### Finding a crystal with a set electron affinity among sheets that contain germanium

Candidates: 12 sheets that contain germanium. Target electron affinity: 3.447 eV, within 0.060 eV. Method: r2SCAN+rVV10 in VASP 6.6.1, one candidate at a time. The band gap of every candidate is known from earlier calculations. It is listed below.

| candidate | form | band gap (eV) |
|---|---|---|
| Sc2Ge2Se5 | 2 layers | 1.0 |
| GeSnBi4Te8 | single layer | 0.9 |
| Ge2Sb2Se5 | single layer | 0.7 |
| TiGeO3 | single layer | 1.9 |
| GeSnSb4Te8 | 2 layers | 0.5 |
| GeO | single layer | 2.7 |
| GeH | 2 layers | 1.5 |
| GeS | 2 layers | 1.6 |
| GeSnSeS | 2 layers | 1.1 |
| Ge4TeSe3 | single layer | 1.3 |
| GeSe | 2 layers | 1.4 |
| Sc2Ge2S5 | single layer | 1.1 |

Earlier results cover sheets that contain germanium. In these, the electron affinity is mostly smaller where the band gap is larger. The search uses this as a guide.

The search starts with GeSnBi4Te8. The result is 4.219 eV.

The value lies above the target. A candidate with a larger band gap is needed. GeH, at 1.5 eV, gives 3.553 eV.

The linear estimate calls for a band gap near 1.6 eV. The closest remaining candidate is GeS, with 1.6 eV. The result is 3.473 eV.

This is the crystal sought. The search ends.